**Selecting from crystals that contain cadmium by their band gaps**

The search concerns 10 crystals that contain cadmium, and the goal is a band gap of 2.16 eV, within 0.10 eV. With HSE03 in the unnamed code, the candidates are calculated one at a time. The crystal structures had been relaxed beforehand with PBEsol.

As a guide, the known mean atomic mass of each candidate is collected in the table that follows.

```
candidate          mean atomic mass (u)
ZnCdHg4Se6 (Cm)                  121.16
CdO (rock salt)                   64.20
MgZnCdO3 (Cm)                     41.68
Mg2Zn3CdO6 (R3)                   37.76
ZnCdHg4Te6 (Cm)                  145.48
Mg5Cd2O7 (C2/m)                   32.74
Mn3CdGe2 (P6/mmm)                 70.41
ZnCdHg4S6 (Cm)                    97.71
MnCdC2O6 (R-3)                    28.74
MgCd4O5 (Cm)                      55.39
```

Previous results for crystals that contain cadmium indicate that a higher mean atomic mass mostly comes with a smaller band gap. Candidates are chosen with this in mind.

We begin with ZnCdHg4S6, which gives 0.89 eV. This is too low, so a crystal with a lower mean atomic mass comes next: MgCd4O5, with 55.39 u. It gives 1.29 eV. Below the target as it is, this result calls for a crystal with a lower mean atomic mass. The choice falls on Mg5Cd2O7, with 32.74 u, which gives 2.94 eV. Fitting a straight line to the last two results gives about 43.45 u as the mean atomic mass for the target. With 41.68 u, MgZnCdO3 is the nearest candidate left, and it comes out at 2.19 eV. This crystal is the one sought, and the search ends after four runs.